Setting the density of MgTiO3 (R-3) by pressure

This section determines the pressure at which MgTiO3 (R-3) has a density of 3.93 g/cm³, within 0.01 g/cm³, using rigid-ion Morse in LAMMPS. Calculations can only be run at 0, 2.5, 5 and 7.5 GPa.

With the first setting, 0 GPa, the value is 3.78 g/cm³. Because pressure raises the density, a value that is too low calls for a move toward 2.5 GPa. The run there gives 3.83 g/cm³. According to a straight line through the last two runs, about 7.5 GPa should meet the target. The run at 7.5 GPa, the closest setting, gives 3.94 g/cm³. This meets the target: at 7.5 GPa, the value is 3.94 g/cm³, after three runs in total.